Among 8 sheets that contain phosphorus, which one has an electron affinity of 4.40 eV (within 0.05 eV)? We compute candidates singly with LDA in GPAW. All structures were relaxed with PBE+D3(BJ) before these calculations. Earlier calculations supply the band gap for all candidates. We list them in the table below.

| candidate | form | band gap (eV) |
|---|---|---|
| P2Se3 | 2 layers | 1.6 |
| NbInP2Br2 | single layer | 0.4 |
| AgBiP2Se6 | 2 layers | 1.2 |
| AsPS3 | 4 layers | 1.6 |
| P2S3 | 2 layers | 1.8 |
| PtPBr | 3 layers | 0.4 |
| SnP2S6 | single layer | 1.2 |
| GeP | 3 layers | 0.5 |

Earlier results for sheets that contain phosphorus show that those with a larger band gap mostly have a smaller electron affinity. We use this to guide the choice.

GeP comes first. Its electron affinity is 4.52 eV. Too high, so we turn to a larger band gap and pick AgBiP2Se6 (1.2 eV). The result is 4.43 eV. This meets the target 4.40 eV, so this crystal is the one we look for. The search ends after two runs.